Screening crystals that contain lead for a specified bulk modulus

Which of these 11 crystals that contain lead reaches a bulk modulus of 65.31 GPa, within 1.00 GPa? Candidates are calculated singly with PET-OMat-S in UPET.

Start from volume per atom, known for each candidate from earlier calculations.

| candidate | structure | volume per atom (Å³) |
|---|---|---|
| Na4Li8Hg3Pb | Pm-3m | 20.97 |
| Si6SnPb | R3m | 24.27 |
| Sn2Pb2TeSe2S | Pmmm | 29.59 |
| Sc2ZnPb | P4/mmm | 21.69 |
| Ca2Pb3Sb3 | P-4m2 | 29.43 |
| SiGePb2C4 | P3m1 | 14.92 |
| SiSn2Pb5 | P3m1 | 38.43 |
| SnPb3Te4 | Cmmm | 34.86 |
| Ge5Pb3 | P3m1 | 30.93 |
| Zn2PbN2 | P2/m | 15.46 |
| SnPb3TeSe2S | Pmmm | 30.03 |

Earlier results for crystals that contain lead show volume per atom and bulk modulus mostly moving in opposite directions: a larger volume per atom, a lower bulk modulus. The next candidate is chosen accordingly.

The first candidate is SiGePb2C4, with a bulk modulus of 123.63 GPa. The result is above the target, so we move to a larger volume per atom and take SnPb3TeSe2S, at 30.03 Å³. Result: 45.90 GPa. The last two results, on a straight line, meet the target at a volume per atom of about 26.26 Å³. Nearest among those left: Si6SnPb, 24.27 Å³, giving 64.86 GPa. This crystal meets the tolerance and ends the search.